Finding the pressure at which CaMg2As2 (P-3m1) reaches a target band gap

The band gap of CaMg2As2 (P-3m1) should come to 1.052 eV, within 0.005 eV. Calculations in FLEUR with PBEsol show at which pressure this happens. Runs are possible only at 0, 1, 2, 3 and 4 GPa.

We start at 0 GPa and get 1.154 eV. The opening run takes an extreme setting. Its value comes out too high, so only the settings on one side stay in play. Next is 1 GPa, which gives 1.128 eV. A straight line through the last two runs reaches the target near 3.9 GPa. The nearest available setting is 4 GPa, which gives 1.052 eV. This meets the target of 1.052 eV within the tolerance, and the search stops.